## Looking through crystals that contain niobium for the right formation energy

The search ran over 12 crystals that contain niobium, looking for a formation energy of -2.732 eV/atom within 0.100 eV/atom. Candidates were calculated one after another with PBEsol in SIESTA. For every candidate the mean atomic mass was on hand from the start, listed in the table below.

```
candidate          structure  mean atomic mass (u)
Ta2NbMnO8               Imm2                 53.14
NbCu3Se4               P-43m                 74.93
NbAlSe2O2               Cmmm                 51.64
TaNbCN                  R-3m                 74.97
NbMn2               P6_3/mmc                 67.59
TaNbC2                  R-3m                 74.47
K2NaNb3Se9              P3m1                 72.71
TiNb3O8                 P2/m                 37.88
TaNbVC3                 P3m1                 60.14
MgNbO3      cubic perovskite                 33.04
Nb2CO                  P-6m2                 53.46
Ba2TiNbO6              Fm-3m                 51.14
```

We relied on a trend from earlier results for crystals that contain niobium: a higher mean atomic mass mostly came with a higher formation energy.

1. The first candidate was Ba2TiNbO6, and its formation energy came out as -3.238 eV/atom.
2. To bring the value up, the next pick had a higher mean atomic mass. It was TaNbVC3, whose mean atomic mass was 60.14 u, and the result was -0.625 eV/atom.
3. A straight line through the last two results put the target at a mean atomic mass of about 52.88 u. Of the crystals left, Ta2NbMnO8 came nearest, with 53.14 u, and it gave -2.731 eV/atom.

That matched the target of -2.732 eV/atom, and the search ended after three runs.